Goal: an effective hole mass of 3.0 mₑ (tolerance 0.1 mₑ) among 15 crystals that contain zinc. Method: r2SCAN+D3(BJ)-ATM in the unnamed plane-wave code, one candidate per run.

For each candidate, the minimum direct gap from earlier calculations is as follows.

| candidate | structure | minimum direct gap (eV) |
|---|---|---|
| MgZnO2 | P-3m1 | 2.668 |
| CaMg2ZnCd2Se6 | Cm | 2.078 |
| ZnAlPS | R3m | 2.642 |
| ZnCdC2O6 | R-3 | 4.787 |
| ZnSn3O4 | Pmm2 | 1.981 |
| HfZn2SiO6 | R3 | 4.222 |
| Mg4Zn3O7 | C2/m | 3.734 |
| MgZn2Cd3O6 | P31m | 0.769 |
| Zn8Te2Se3S3 | P3m1 | 0.845 |
| Mg2Zn2CdSe5 | Imm2 | 2.041 |
| MgZnSe2 | Pmc2_1 | 2.555 |
| Mg2Zn2CdTe5 | Imm2 | 1.992 |
| Zn2SiSnO6 | R3 | 2.923 |
| ZnO | wurtzite | 1.248 |
| Zn4TeSe3 | P3m1 | 1.078 |

Earlier results for crystals that contain zinc show that those with a larger minimum direct gap mostly have a larger effective hole mass. I use this to guide the choice. My first calculation was for Zn2SiSnO6. It gave 2.4 mₑ. To bring the value up, I picked HfZn2SiO6, with a larger minimum direct gap (4.222 eV), and got 3.0 mₑ. That matches the target of 3.0 mₑ within the tolerance, so this is the crystal I was after.